The aim here is to find the biaxial strain in the (0001) plane at which Ga5SbAs2P2 (R3m) has a mean nearest-neighbour distance of 2.4182 Å, give or take 0.0020 Å, using calculations with PBE in VASP. The calculations can only be run at a fixed set of settings, however: -3, -1.5, 0, +1.5 and +3 %.

A first calculation at 0 % comes out at 2.4480 Å.

Because stretching a crystal usually moves its atoms apart, a value that is too high points towards -3 %. Running that setting yields 2.4184 Å.

The result is within the tolerance, so the search finishes after two runs.